Among 9 crystals of space group Pm, a crystal is sought whose minimum direct gap is 0.683 eV, to within 0.100 eV. For this purpose the minimum direct gap is calculated candidate by candidate with HSE06 using PySCF. All calculations were performed on structures that had been relaxed with r2SCAN beforehand. For all candidates the mean atomic mass is known in advance. The values are given in the following table.

| candidate | mean atomic mass (u) |
|---|---|
| Sn4Te2SeS | 105 |
| Ga2In2AsP3 | 67 |
| AlIn3N4 | 53 |
| ScIn3N4 | 56 |
| Sc2AlBN4 | 23 |
| Cd4Te2SeS | 102 |
| AlIn2BN4 | 40 |
| GaIn3N4 | 59 |
| AlGa2BN4 | 29 |

The selection makes use of the observation, from earlier results for crystals of space group Pm, that a higher mean atomic mass is mostly accompanied by a smaller minimum direct gap.

The first candidate is GaIn3N4, for which a minimum direct gap of 0.876 eV is obtained. A crystal with a higher mean atomic mass is needed because the last value is too high. The choice falls on Ga2In2AsP3 (mean atomic mass 67 u), which gives 0.907 eV. Against the expectation from the rule of thumb, the value for Ga2In2AsP3 lies further from the target. It follows that the mean atomic mass is not all that matters, and further candidates are examined. Since the value exceeds the target, a candidate with a higher mean atomic mass is chosen, namely Cd4Te2SeS (102 u). The calculation yields 0.706 eV. With this, the crystal that was sought has been found.